Which of 13 crystals of space group Pm-3m that contain selenium reaches a linear thermal expansion coefficient at 300 K of 15.4 ×10⁻⁶/K, within 0.8 ×10⁻⁶/K? Candidates are calculated one after another with PET-OMAD-S in UPET.

The candidates and their formation energies, from earlier calculations:

| candidate | formation energy (eV/atom) |
|---|---|
| Mg3PbSe4 | −0.9822 |
| La3YSe4 | −1.8515 |
| K8Se3S | −1.0867 |
| Y4Se3S | −1.9201 |
| La4PSe3 | −1.8082 |
| K8SeS3 | −1.0851 |
| K8Te3Se | −1.0182 |
| LaY3Se4 | −1.8377 |
| Y4SeS3 | −2.0669 |
| Mg4Se3S | −1.3084 |
| La4SeS3 | −2.0071 |
| K8TeSe3 | −1.0617 |
| Li8Se3S | −1.2810 |

Earlier results for crystals of space group Pm-3m that contain selenium mostly pair a higher formation energy with a larger linear thermal expansion coefficient at 300 K. The next candidate is chosen on that basis. K8TeSe3 is calculated first and gives 36.1 ×10⁻⁶/K. The value is too high. Y4SeS3, whose formation energy is lower at −2.0669 eV/atom, gives 9.8 ×10⁻⁶/K. Linear estimate: formation energy near −1.8529 eV/atom. The nearest remaining candidate, La3YSe4 at −1.8515 eV/atom, gives 16.3 ×10⁻⁶/K. A straight-line estimate gives a formation energy of about −1.8813 eV/atom. Of the remaining candidates, Y4Se3S at −1.9201 eV/atom is nearest. Result: 18.5 ×10⁻⁶/K. For Y4Se3S, the result departs from the target despite its formation energy. The search goes on. La4SeS3 follows, chosen for its lower formation energy of −2.0071 eV/atom. Result: 15.5 ×10⁻⁶/K. That meets the target within the tolerance. This crystal is the one sought, and the search ends here.